The question is which biaxial strain in the (10-10) plane gives Hf3TiAl2C2 (P3m1) a mean nearest-neighbour distance of 2.4048 Å, within a tolerance of 0.0010 Å. Each step is a calculation with r2SCAN, carried out in VASP. Because runs can only be performed at -1.5, -0.75, 0, +0.75 and +1.5 %, the question comes down to choosing among these settings.

Starting at -0.75 %, the calculation returns 2.3862 Å. It is known that stretching a crystal usually moves its atoms apart. Since the value found so far is too low, the search shifts accordingly to 0 %, where the result is 2.3980 Å. A linear estimate from the last two runs points to roughly +0.43 %, so the next run uses the nearest available setting, +0.75 %, and yields 2.4011 Å. A straight line through the last two runs reaches the target at about +1.65 %. The nearest available setting is +1.5 %, which gives 2.4042 Å. This result is close enough to the target of 2.4048 Å, and the search stops.